Films that contain germanium: search for a given electron affinity

To find which of 12 films that contain germanium reaches an electron affinity of 3.020 eV within 0.070 eV, we ran PBE calculations in the unnamed code, one candidate at a time.

The mean nearest-neighbour distance of each candidate was already known from earlier calculations and is listed below.

```
candidate,crystal structure,film,mean nearest-neighbour distance (Å)
Si2GeSnC2(11-20),P3m1,7.1 Å,1.98
Ge2SnTe2S(010),Cm,4.2 Å,2.66
Ge2Sn2C(010),Cm,3.9 Å,2.25
MgGeN2(11-20),P3m1,4.9 Å,1.86
Si3Ge4SnPbC(010),Cm,3.9 Å,2.24
Ga2SiGeO7(010),Cm,8.1 Å,1.75
GePb4C3(11-20),P3m1,9.8 Å,2.32
SiGe2Pb3C6(10-10),P31m,5.2 Å,1.89
CaMgGe(110),half-Heusler,19.2 Å,2.89
Li2GeO3(100),Cmc2_1,4.8 Å,1.80
Ge2Sb2Te5(010),Cm,6.1 Å,2.77
Ag4GeCS6(010),Cm,11.8 Å,2.14
```

Earlier results for films that contain germanium showed that those with a larger mean nearest-neighbour distance mostly have a smaller electron affinity. This guided the choice of candidates.

1. We started with MgGeN2(11-20), which gave 4.368 eV.
2. The value was above the target. We moved to a larger mean nearest-neighbour distance and took Ge2SnTe2S(010) (2.66 Å), which gave 3.830 eV.
3. Too high. The next candidate, CaMgGe(110), had a larger mean nearest-neighbour distance of 2.89 Å and came out at 3.015 eV.

That matched the target of 3.020 eV, and no further crystals were checked.